For Ba2SnO4 (I4/mmm), we look for the strain along [001] under uniaxial stress that brings the mean nearest-neighbour distance to 2.2722 Å, allowing a tolerance of 0.0020 Å. Each run is a PET-OMat-S calculation in UPET 0.3.1. Keep in mind that runs are possible at -0.8, 0, +0.8 and +1.6 % and at no other settings.

We begin at 0 %, which gives 2.2621 Å.

We know that stretching a crystal usually moves its atoms apart. With the current value too low, this points to +1.6 % as the next setting, and the run there gives 2.2829 Å.

Fitting a straight line to the last two points, we expect the target at roughly +0.78 %. The closest available choice, +0.8 %, yields 2.2729 Å.

Since this falls within the tolerance, the search ends after three runs.